At which share of Se replaced by Te does the band gap of Pt2SnSe4S2 (single layer) reach 1.605 eV, within 0.030 eV? I answer this question with calculations using LAK in VASP. Calculations are available only at the following settings: 0, 25, 50, 75 and 100 %.

At 0 %, the starting point, the result is 2.053 eV.

I began at one end of the range of settings, and the result there was too high. All remaining candidates lie on the opposite side, so the second run uses 25 %. It gives 1.821 eV.

A linear estimate from the last two results places the target near 48 %. I therefore ran at 50 %, the closest setting available, which gives 1.595 eV.

I thus arrive at 50 %, where the value of 1.595 eV satisfies the target of 1.605 eV.